### Workflow record: volume per atom of ZnPt6Sn (P4/mmm) controlled by strain along [001] under uniaxial stress

At which strain along [001] under uniaxial stress would the volume per atom of ZnPt6Sn (P4/mmm) come to 15.46 Å³, within 0.01 Å³? This was determined by PBEsol calculations in SIESTA 5.4.2. The workflow allowed runs at -2.4, -1.2, 0, +1.2 and +2.4 % and at no other settings.

The search began at 0 %, which gave 15.36 Å³. Because stretching a crystal usually gives it more volume, a result that was too low indicated which side to search next. The workflow ran +1.2 % and obtained 15.40 Å³. The last two runs, joined by a straight line, pointed to about +3.0 %. At +2.4 %, the closest available setting, the result was 15.46 Å³. This met the tolerance, and no further runs were needed. In total, three runs were made.